Screening indium-doped crystals that contain selenium for a target change in volume per atom

The goal is a change in volume per atom of 2.398 %, to within 0.100 %, among 9 indium-doped crystals that contain selenium. Candidates are calculated one after another with PBE in GPAW 26.7.0.

For every candidate, the distance to the site's neighbours is already available from previous calculations and is listed below.

```
candidate,crystal structure,defect,mean distance to neighbours (Å)
Cd2HgSeS2,P3m1,"In-doped, cell of 24 atoms",2.62
Ge2SnTeSe2,P3m1,"In-doped, cell of 24 atoms",2.93
SnSe,rock salt,"In-doped, cell of 32 atoms",3.03
Hg4Te3Se,P-43m,"In-doped, cell of 32 atoms",2.83
Zn4TeSe3,P-43m,"In-doped, cell of 32 atoms",2.78
MgZnSe2,R-3m,"In-doped, cell of 28 atoms",2.79
Ge2Sn4Te5Se,P3m1,"In-doped, cell of 36 atoms",3.20
ZnBeSe2,I-42d,"In-doped, cell of 32 atoms",2.72
SnPb5Se6,P2/m,"In-doped, cell of 24 atoms",3.03
```

Among indium-doped crystals that contain selenium, a larger distance to the site's neighbours has mostly gone with a smaller change in volume per atom in earlier results, and the search uses this.

In-doped MgZnSe2 comes first and gives 2.266 %. Too low, so next comes a crystal with a smaller distance to the site's neighbours: In-doped Zn4TeSe3, at 2.78 Å. It gives 2.445 %. This crystal matches the target value 2.398 %, so the search stops after two runs.